Task: find the strain along [010] under uniaxial stress at which Sn2OF5 (C2/m) has a band gap of 2.45 eV, within 0.01 eV. The runs use r2SCAN in VASP 6.6.1. The available settings are -2.4, -1.2, 0, +1.2 and +2.4 %, and no others.

The calculation at +2.4 % comes first. It gives 2.36 eV. The first value was too low, and it came from an end setting. Only one direction is open. The next run uses 0 % and gives 2.40 eV. The last two runs give a straight line. It reaches the target at about -3.0 %. We run at -2.4 %, the nearest setting, and get 2.46 eV. That is close enough. The search took three runs.